Task: find the biaxial strain in the (001) plane at which the density of states near the Fermi level of Ti2NbMo3 (Cmmm) reaches 1.040 states/eV per atom, within 0.008 states/eV per atom. Calculations use PBEsol in GPAW. The available settings are limited to -2.4, -1.2, 0, +1.2 and +2.4 %, and no runs are possible in between.

The first run, at −1.2 %, gives 1.120 states/eV per atom.

The result lies above the target. A second run at +1.2 % is made to find the direction and yields 1.039 states/eV per atom.

This agrees with the target within tolerance, which ends the search.

From the runs, the setting for exactly 1.040 states/eV per atom is estimated by interpolation at about +1.17 %.